### Finding the thickness of a film with (100) faces at which CuSe2 (Pnnm) attains a target density of states near the Fermi level

The question here is at which thickness of a film with (100) faces the density of states near the Fermi level of CuSe2 (Pnnm) reaches 0.445 states/eV per atom, within 0.008 states/eV per atom. I answered it with PBEsol calculations in Quantum ESPRESSO. Only a fixed set of settings could be run, namely 7.5, 10, 12.5 and 15 Å.

My first calculation was made at 7.5 Å and gave 0.596 states/eV per atom.

At the extreme setting used first, the result came out too high. This left settings on one side only, and the following run, at 12.5 Å, gave 0.463 states/eV per atom.

That step moved toward the target without reaching it. The next run, further on at 15 Å, gave 0.444 states/eV per atom.

The result meets the target of 0.445 states/eV per atom within the tolerance, which ended the search after three runs.

All of the calculations discussed above are summarised in the following table in order of execution.

| thickness (Å) | DOS within 0.2 eV of the Fermi level (states/eV per atom) |
|---|---|
| 7.5 | 0.596 |
| 12.5 | 0.463 |
| 15 | 0.444 |